The question is which pressure gives Ti (P6/mmm) a lattice parameter c of 2.7834 Å, within 0.0020 Å. It was answered by calculations with PBEsol in VASP 6.6.1. Calculations are available only at the following settings: 0, 2, 4 and 8 GPa.

A first calculation at 0 GPa yields 2.7981 Å.

The value so far is too high. Since pressure usually shortens the lattice parameters, the next setting to try is 2 GPa, which gives 2.7845 Å. The search is finished: the result lies within the tolerance, reached in two runs.